# Screening films with (010) faces for a set value of band gap

Which of 12 films with (010) faces has a band gap of 1.926 eV, within 0.100 eV? We calculate the band gap for one candidate at a time, with LDA in VASP 6.6.1.

Earlier calculations have already provided the mean nearest-neighbour distance of every candidate:

```
candidate,crystal structure,film,mean nearest-neighbour distance (Å)
CoNiSiGe(010),Pmc2_1,17.2 Å,2.2479
Si2GeN4(010),P2_1/m,5.9 Å,1.6824
MgZn2S3(010),Cm,11.5 Å,2.2888
ZrHfO4(010),Pmmn,7.1 Å,1.9972
NiGe(010),Pnma,6.9 Å,2.2992
MgZnO2(010),Cm,8.1 Å,1.9022
GaIn2AsP2(010),Imm2,12.2 Å,2.4173
W3Mo(010),Cmmm,6.7 Å,2.6585
Nb2AsP(010),Imm2,5.1 Å,2.4868
Nb2O5(010),Pmmn,12.8 Å,1.8683
PdPTe(010),Cm,9.1 Å,2.4257
Ta2O5(010),Cmmm,6.4 Å,1.9167
```

In earlier results for films with (010) faces, the band gap is mostly smaller where the mean nearest-neighbour distance is larger. This is used to pick candidates. We start with MgZnO2(010). Its band gap comes out as 2.107 eV. This is too high, so next is a crystal with a larger mean nearest-neighbour distance: Ta2O5(010), with 1.9167 Å. It gives 1.861 eV. This crystal is therefore the one looked for. Search complete after two runs.